# Tuning the volume per atom of NiSb2 (Pnnm) by biaxial strain in the (010) plane

The aim is to find the biaxial strain in the (010) plane at which NiSb2 (Pnnm) has a volume per atom of 21.60 Å³, within 0.04 Å³. Method: PET-MAD-S 1.6 in UPET. Runs are possible only at the following settings: -1.6, -0.8, 0, +0.8 and +1.6 %.

At 0 % the result is 21.19 Å³. +0.8 % comes next, because stretching a crystal usually gives it more volume and the value so far is too low. It gives 21.40 Å³. A straight line through the two latest runs points to about +1.56 %. The run at +1.6 %, closest to it, gives 21.62 Å³. That result is close enough to 21.60 Å³. The search stops after three runs.